### Tuning the volume per atom of AlAgSiS4 (I-4) through the biaxial strain in the (001) plane

The aim of this part of the work was to locate the biaxial strain in the (001) plane for which the volume per atom of AlAgSiS4 (I-4) equals 22.044 Å³ within a tolerance of 0.010 Å³. The calculations were carried out with r2SCAN in the unnamed code. Since runs are possible only at -0.5, 0, +0.5 and +1 %, the answer is restricted to these values.

The search started from 0 %, which gives a value of 22.121 Å³.

It is known that stretching a crystal usually gives it more volume. As the current result was too high, this pointed to −0.5 % as the next setting, and the run there gave 22.038 Å³.

The run at −0.5 % meets the target with a value of 22.038 Å³, concluding the search after two runs.

If one interpolates between the runs, the target of exactly 22.044 Å³ is reached near −0.464 %.